We have 12 crystals that contain arsenic and want one with a band gap of 4.069 eV, give or take 0.200 eV. The band gap is calculated with PBE, using GPAW, for one crystal at a time. Before these calculations, the structures had been relaxed with LDA, which is not the method used for the values here. We do know one thing in advance: the mean atomic mass of each candidate, listed below.

| candidate | structure | mean atomic mass (u) |
|---|---|---|
| Al4Sb2AsP | Ama2 | 57.17 |
| AlGaSbAs | R3m | 73.35 |
| CsZnBAs2O8 | P-1 | 37.46 |
| NbAs | I4_1md | 83.91 |
| B6Sb5As | P3m1 | 62.38 |
| Ga2In4As3P3 | Cm | 76.37 |
| HfMoAsC | P3m1 | 90.34 |
| CsZnBAsPO8 | P1 | 34.08 |
| Cs2Zn2B2As3PO16 | P1 | 35.77 |
| YZn3As2P | P-6m2 | 66.55 |
| Ga3In2AuAs6 | P3m1 | 90.44 |
| VCd2AsO7 | Cm | 42.06 |

Earlier results for crystals that contain arsenic suggest a trend: a higher mean atomic mass usually comes with a smaller band gap. The choice of candidates follows this trend.

The first candidate is Ga3In2AuAs6, and its band gap comes out as 0.000 eV.

That is too low, so we turn to a crystal with a lower mean atomic mass: CsZnBAs2O8, with 37.46 u. It gives 3.788 eV.

To bring the result up, we pick a crystal with a lower mean atomic mass, namely CsZnBAsPO8 at 34.08 u. The calculation gives 4.220 eV.

So this crystal fits the target within the tolerance, and we stop here.